The question considered is which of 11 crystals that contain indium reaches a product of resistivity and mean free path of 6.8 ×10⁻¹⁶ Ω m², with a tolerance of 0.8 ×10⁻¹⁶ Ω m². The product of resistivity and mean free path is computed candidate by candidate, with PBEsol in the unnamed code.

For reference, the Fermi velocities of the candidates, taken from earlier calculations, are as follows.

| candidate | mean Fermi velocity (×10⁵ m/s) |
|---|---|
| In2Rh (antifluorite) | 8.49 |
| In2Ir (P4/mmm) | 8.13 |
| InAuSn (half-Heusler) | 10.66 |
| InCu (P4/nmm) | 11.08 |
| InCuAu2 (P3m1) | 9.68 |
| InAgAuSb (P3m1) | 9.65 |
| NaIn (Fd-3m) | 7.46 |
| GaInAsN (Pmm2) | 5.28 |
| InAuTe2 (R3m) | 4.52 |
| V2In (I4/mmm) | 3.45 |
| Zn2InN (R-3m) | 6.10 |

The choice of candidate is guided by earlier results for crystals that contain indium: where the Fermi velocity is higher, the product of resistivity and mean free path is mostly smaller.

The search starts with NaIn, which gives 29.0 ×10⁻¹⁶ Ω m². As the result exceeds the target, the next candidate should have a higher Fermi velocity. InCu, with 11.08 ×10⁵ m/s, yields 6.9 ×10⁻¹⁶ Ω m². The search therefore ends with this crystal, having required two runs in total.